### ScAlN2 (P-4m2): search over biaxial strain in the (001) plane for a target mean nearest-neighbour distance

Aim of this series: the biaxial strain in the (001) plane giving ScAlN2 (P-4m2) a mean nearest-neighbour distance of 1.9667 Å within 0.0007 Å, found from runs with PBE in VASP. Only the settings -2.4, -1.6, -0.8 and 0 % were available for runs.

A first calculation at 0 % gave 1.9813 Å.

Since the value was too high and stretching a crystal usually moves its atoms apart, the setting was moved to −0.8 %. That run gave 1.9767 Å.

Fitting a straight line to the last two runs gave about −2.54 %. The closest setting on hand, −2.4 %, was run next and gave 1.9670 Å.

This result was close enough to the target of 1.9667 Å, within the tolerance, and the search was finished.